**Zn4Te3Se (P-43m): share of Te replaced by S required for a target lattice parameter a**

For Zn4Te3Se (P-43m), the share of Te replaced by S giving a lattice parameter a of 5.4115 Å within 0.0300 Å is located with PBEsol+D3(BJ) calculations in SIESTA 5.4.2. Computations were restricted to 0, 33.3, 66.7 and 100 %.

The calculation at 33.3 % comes first and gives 5.7828 Å. The value is too high. Since a single run gives no direction, a second run follows at 100 %, giving 5.4212 Å. The result matches the target of 5.4115 Å within tolerance, and no further runs are needed.